The question addressed here is at which strain along [001] under uniaxial stress the density of Fe3CoNi2 (C2/m) reaches 8.361 g/cm³, within 0.004 g/cm³, and calculations with VASP 6.6.1 at the PBE level are used to answer it. It should be kept in mind that the available settings are limited to -1, 0, +1 and +2 %.

The opening run is made at -1 % and returns 8.447 g/cm³.

The result so far was too high, and since stretching a crystal usually lowers its density, the next run used +1 %, which gave 8.385 g/cm³.

A linear estimate based on the two latest runs gives roughly +1.8 %, and the calculation at the closest available setting, +2 %, returns 8.362 g/cm³.

This value is within the tolerance of the target, so no further runs were needed, and the search was complete after three runs.